# Selecting among crystals of three elements by their maximum zone-centre phonon frequency without LO shift

Our target is a maximum zone-centre phonon frequency without LO shift of 639.71 cm⁻¹, within 10.00 cm⁻¹, among 10 crystals of three elements. Candidates are calculated one at a time with MACE-MPA-0 in MACE 0.3.16. We start from the mean nearest-neighbour distance values of the candidates, which earlier calculations have already provided.

```
candidate  structure  mean nearest-neighbour distance (Å)
Si5Ge5Sn2         Pm                                 2.44
AlNiRh          P3m1                                 2.47
LiBiO3          R-3c                                 1.97
PtIrW6        P4/mmm                                 2.80
Al3CoAg         P3m1                                 2.48
Al3As2P       Cmc2_1                                 2.41
BSbO4         P6_422                                 1.55
ZrWN            P3m1                                 2.16
Zr2W3N5         R-3m                                 2.21
Ti4TeO7         Pmm2                                 1.97
```

Among crystals of three elements, a larger mean nearest-neighbour distance has mostly gone together with a lower maximum zone-centre phonon frequency without LO shift in earlier results. This trend guides which candidate we try next.

The first candidate is Zr2W3N5, with a maximum zone-centre phonon frequency without LO shift of 519.09 cm⁻¹.

This is too low, so we turn to a crystal with a smaller mean nearest-neighbour distance: LiBiO3, whose mean nearest-neighbour distance is 1.97 Å. It gives 634.80 cm⁻¹.

LiBiO3 meets the target with 634.80 cm⁻¹, after two runs.